At what pressure does the lattice parameter a of Ta (bcc) come to 3.278 Å, within 0.004 Å? Calculations with PBEsol in Quantum ESPRESSO 7.5 answer this. The runs are restricted to 0, 4, 8, 12 and 16 GPa.

At 4 GPa the result is 3.259 Å. The value so far is too low. Since pressure usually shortens the lattice parameters, the next run uses 0 GPa, which gives 3.280 Å. This meets the target within the tolerance and concludes the search.